The aim is a density of 7.96 g/cm³ for InTlTe2 (I4/mcm), within 0.01 g/cm³, and the setting to vary is the biaxial strain in the (110) plane. Each run is an LDA calculation in VASP. Runs are possible at -1, 0, +1 and +2 %, and at no other settings.

To start, I take 0 % and get 7.85 g/cm³. I have a value that is too low. Because stretching a crystal usually lowers its density, the next setting to try is -1 %, and it yields 7.96 g/cm³. This is near enough to 7.96 g/cm³, and the search is finished.